The aim is a mean nearest-neighbour distance of 2.8138 Å for YHfRu2 (P4/mmm), within 0.0020 Å. The biaxial strain in the (001) plane required is searched for with MACE-MPA-0 in MACE. No settings other than -3.6, -2.4, -1.2 and 0 % were considered in the runs.

The search is started at -3.6 %, which gives 2.8010 Å. It is known that stretching a crystal usually moves its atoms apart. As the current value is too low, -1.2 % is run next and gives 2.8302 Å. The target is estimated at about -2.5 % by a straight line through the last two points. A run at -2.4 %, the nearest available setting, gives 2.8149 Å. The target is thus met within the tolerance after three runs.

The complete sequence of runs is given in the table below.

```
strain (%)  mean nearest-neighbour distance (Å)
-3.6                                     2.8010
-1.2                                     2.8302
-2.4                                     2.8149
```